Which pressure puts the lattice parameter a of TaNb4CN4 (Amm2) at 2.8706 Å, allowing 0.0020 Å either way? Runs with PET-OMat-S in UPET provide the answer. The calculations could be run only at 0, 4, 8 and 12 GPa.

The first run, at 0 GPa, gives 2.8940 Å. So far the value is too high. Physics tells us that pressure usually shortens the lattice parameters. That points the search toward 4 GPa. The run there gives 2.8838 Å. The last two runs define a straight line. It hits the target at roughly 9.2 GPa. At 8 GPa, the nearest setting, the value is 2.8742 Å. The last step went the right way, but not far enough. The next run goes further, to 12 GPa, and gives 2.8651 Å. The target of 2.8706 Å sits between two neighbouring settings, 8 GPa and 12 GPa. Both results stay outside the tolerance. So the search ends without a hit. The closest result belongs to 8 GPa: 2.8742 Å. A straight line between the two points meets the target at about 9.6 GPa.

The runs are gathered in the table that follows. Their order matches the order in which they were made.

| pressure (GPa) | a (Å) |
|---|---|
| 0 | 2.8940 |
| 4 | 2.8838 |
| 8 | 2.8742 |
| 12 | 2.8651 |